# The volume per atom of crystals of two elements: a screening for a target value

Which of 11 crystals of two elements has a volume per atom of 13.6 Å³, within 0.9 Å³? Calculations with PBEsol+D4 in the unnamed code are run for one candidate at a time. The following table gives the known mean atomic mass of each candidate.

| candidate | structure | mean atomic mass (u) |
|---|---|---|
| HfC | rock salt | 95 |
| CdTe | zinc blende | 120 |
| SnSb | rock salt | 120 |
| AlN | zinc blende | 20 |
| AgBr | rock salt | 94 |
| CdSe | zinc blende | 96 |
| LaSb | rock salt | 130 |
| CaIn | CsCl type | 77 |
| As2Se | I4_1/amd | 76 |
| MgS | rock salt | 28 |
| CsBr | rock salt | 106 |

Among crystals of two elements, the mean atomic mass and the volume per atom mostly rise together, according to earlier results. The search uses this relation.

SnSb is calculated first. The result is 27.5 Å³. This result is too high. A crystal with a lower mean atomic mass is taken next. This is As2Se, with a mean atomic mass of 76 u, and it gives 20.5 Å³. A linear estimate based on the two most recent results suggests a mean atomic mass of about 33 u. The nearest remaining crystal is MgS, whose mean atomic mass is 28 u. It gives 17.1 Å³. The value exceeds the target, so the search moves to a lower mean atomic mass. The next candidate, AlN, has 20 u. It yields 10.3 Å³. The search ends without a match. The results so far and the rule that guided the search put the mean atomic mass of the wanted crystal between 20 u and 28 u. None of the untried candidates falls in that range. The closest result was that of AlN, at 10.3 Å³.